Calculations with PBE in VASP are used to find the biaxial strain in the (0001) plane at which LiTaO3 (R3c) has a strain normal to the plane of −0.7 %, to within 0.1 %. No settings other than -2.4, -1.2, +1.2 and +2.4 % were considered in the runs.

A first run at +2.4 % gives −1.3 %. It is known that a crystal that is stretched in a plane usually gets thinner across it. As the current value is too low, +1.2 % is run next and gives −0.7 %. This is within the tolerance, and the search is ended.